# Adjusting the density of Ca2FeMoBi4 (P-4m2) by varying the pressure

We wish to determine the pressure that brings the density of Ca2FeMoBi4 (P-4m2) to 9.012 g/cm³, to within 0.040 g/cm³. The calculations are made in MACE with MACE-MPA-0. The available settings are limited to 0, 1.5, 3, 4.5 and 6 GPa, and the answer must be sought among these.

The first run, at 0 GPa, gives 8.315 g/cm³. The current value is too low. From physics we expect the following: pressure raises the density. Following this, we continue with 3 GPa and obtain 8.798 g/cm³. A linear estimate from the last two runs places the target near 4.3 GPa. The closest setting we can use is 4.5 GPa, and there the result is 9.005 g/cm³. This lies within the tolerance, and we stop the search at this point.